### Selecting among crystals of three elements by their maximum atomic spin moment

Among 12 crystals of three elements, we look for one with a maximum atomic spin moment of 3.0 μB, within 0.2 μB, calculating the maximum atomic spin moment with PBE+U in VASP for one candidate at a time. We start from the volume per atom values of the candidates, which earlier calculations have already provided.

\begin{tabular}{lrr}
\hline
candidate & structure & volume per atom (Å³) \\
\hline
GdCu10P4 & C2/m & 13.96 \\
MnSiO3 & C2/c & 12.11 \\
HfCoF6 & Cmme & 11.82 \\
Li2GdZn9 & C2/m & 15.92 \\
Gd3Al2Ge2 & Cmcm & 23.15 \\
Rb4MnO4 & P-1 & 21.95 \\
GdIn4Co9 & I4/mcm & 15.42 \\
Gd5Mg2As6 & Pbam & 24.51 \\
Na3V5O14 & P31m & 15.12 \\
Zn3Ni9O16 & C2 & 10.19 \\
InCo6O8 & I4/mmm & 13.76 \\
MnAgF5 & Immm & 14.96 \\
\hline
\end{tabular}

Earlier results for crystals of three elements show that those with a larger volume per atom mostly have a larger maximum atomic spin moment, and we use this to guide the choice among them.

First in line is Li2GdZn9. Its maximum atomic spin moment is 7.0 μB. The value lies above the target, so we move to Zn3Ni9O16, whose smaller volume per atom of 10.19 Å³ should help. It gives 1.8 μB. From a linear estimate based on the last two results, the target corresponds to a volume per atom near 11.51 Å³. The closest remaining candidate is HfCoF6 (11.82 Å³), which yields 2.8 μB. That result lies within the tolerance, which makes this crystal the one sought. The search took three runs in total.